# Searching crystals that contain zirconium for a target formation energy

Among 13 crystals that contain zirconium, I look for a formation energy of -1.95 eV/atom within 0.10 eV/atom. Each candidate is calculated in turn with PBEsol in VASP. Earlier calculations give the volume per atom for each candidate, as summarised below.

```
candidate   structure  volume per atom (Å³)
Zr2Ge3Sn2C        R3m                24.154
Zr3PbO4F6       Fm-3m                11.567
ZrMnO3            R-3                11.962
ZrMoSiC           R3m                14.221
ZrS2         P4_2/nmc                20.027
Zr2GeSnO8        Pmm2                10.938
ZrWGe2           Pmmn                16.643
ZrHf2C2N         I4mm                12.097
ZrHf2Ti3N6         Cm                10.533
Zr2HfNbO8         I-4                10.897
Zr3TiN4          Cmmm                11.232
ZrVSe4             Pc                21.246
Zr4C3N           R-3m                12.540
```

Among crystals that contain zirconium, a larger volume per atom has mostly gone with a higher formation energy in earlier results, and I rely on this to choose among the candidates. For the first candidate, ZrVSe4, the calculation gives -0.85 eV/atom. Too high. A crystal with a smaller volume per atom comes next, namely ZrWGe2 at 16.643 Å³, which gives -0.15 eV/atom. The result for ZrWGe2 moved away from the target, against the rule of thumb, so the volume per atom is not all that matters. With the result above the target, I move to ZrHf2Ti3N6, whose volume per atom of 10.533 Å³ is smaller. The calculation gives -1.93 eV/atom. I therefore take this crystal as the one I was looking for, since its result meets the target within the tolerance. In total I made three runs.